Goal: find a crystal among 15 crystals that contain gallium with a minimum direct gap of 1.09 eV ± 0.10 eV. Each candidate gets its own r2SCAN0 run in VASP. These runs start from structures that PBEsol had already relaxed. For reference, the mean atomic mass of each candidate, known beforehand:

```
candidate	mean atomic mass (u)
GaIn2As3 (P3m1)	87.4
GaIn3Cu4O8 (P2/m)	49.8
YSc4GaN6 (P4mm)	35.2
Ga3SbAsP (P3m1)	72.8
GaAlAs2 (Pmn2_1)	61.6
CaLiGaAs2 (P3m1)	53.3
GaCuO2 (P6_3/mmc)	41.3
Ga2AgAuS4 (P222_1)	71.6
Sc2GaInO6 (P-6m2)	37.0
Sc3GaN4 (P-43m)	32.6
YScGaN3 (Imm2)	40.9
Y2ScGaN4 (P4mm)	43.6
GaInAs2 (P-4m2)	83.6
Ga2InP3 (P3m1)	57.9
ScGaCu2O4 (P-3m1)	38.2
```

Earlier results for crystals that contain gallium show that those with a higher mean atomic mass mostly have a smaller minimum direct gap. That guides which candidate to try.

I started with Ga2AgAuS4, which gives a minimum direct gap of 2.39 eV. The result is above the target, so the next candidate should have a higher mean atomic mass. GaIn2As3 has 87.4 u and comes out at 1.17 eV. This crystal fits the target of 1.09 eV. The search ends here.